Which of 12 crystals of four elements has an elastic constant C11 of 80 GPa, within 7 GPa? To answer this, the candidates are calculated one at a time with MACE-MPA-0 in MACE 0.3.16.

For each candidate, the volume per atom is already known from earlier calculations. The following table gives these values.

```
candidate           volume per atom (Å³)
AlIn3SbN3 (R3m)                     18.1
Al2Ga3SbAs4 (R3m)                   24.6
LiScPb2O6 (P-31m)                   13.1
AlIn2P2N (P3m1)                     20.8
MnAg2SnS4 (I-42m)                   23.9
Sn8Sb4BrCl3 (R-3m)                  31.0
Cr4AlCuTe8 (F-43m)                  26.5
Al4Sb2AsP (I-4)                     25.4
TaWMoN3 (P-6)                       10.8
ZnAlGaSe4 (I-4)                     25.2
HfTi2Pb3O9 (P4mm)                   14.4
AgAuPd2Sb2 (P3m1)                   19.2
```

Earlier results for crystals of four elements show that those with a larger volume per atom mostly have a lower elastic constant C11. This guides the choice.

The first calculation is for TaWMoN3. Its elastic constant C11 is 370 GPa.

The result is too high. The next candidate is Sn8Sb4BrCl3, with a larger volume per atom of 31.0 Å³. It gives 48 GPa.

This lies below the target. A crystal with a smaller volume per atom is tried next: Al4Sb2AsP, at 25.4 Å³. The result is 93 GPa.

A linear estimate from the last two results places the target near a volume per atom of 27.0 Å³. The closest remaining candidate is Cr4AlCuTe8 (26.5 Å³). It gives 82 GPa.

That matches the target. No further crystal needs to be checked.